This example shows how to search 13 crystals that contain bismuth for a minimum direct gap of 0.4 eV, to within 0.1 eV, by calculating the minimum direct gap of one candidate at a time with PBE in the unnamed plane-wave code.

Earlier calculations give the volume per atom for every candidate, as shown here.

```
candidate,structure,volume per atom (Å³)
BiF3,Fm-3m,12.11
Bi2O3,Fdd2,18.57
KHf2BiO6,C2/m,18.60
NaBiS2,R-3m,24.46
BiVO4,Pbcn,13.78
NaBiTe2,R-3m,33.66
KSn2BiO6,Fm-3m,13.71
LiHf2BiO6,P4/mmm,13.86
NaLi2Bi3S6,C2/m,22.72
LaGaBi2O6,R3,15.31
TaPb2BiO6,Amm2,18.05
YAl2BiO6,R32,10.74
Cs4NbBiI12,R-3m,50.00
```

Earlier results for crystals that contain bismuth show that those with a larger volume per atom mostly have a smaller minimum direct gap. We use this to guide our choice.

First, BiF3: the calculation gives 4.1 eV. We are above the target, so we go to Cs4NbBiI12, whose volume per atom is larger at 50.00 Å³. This gives 0.4 eV. We have found it: Cs4NbBiI12 gives 0.4 eV after two runs.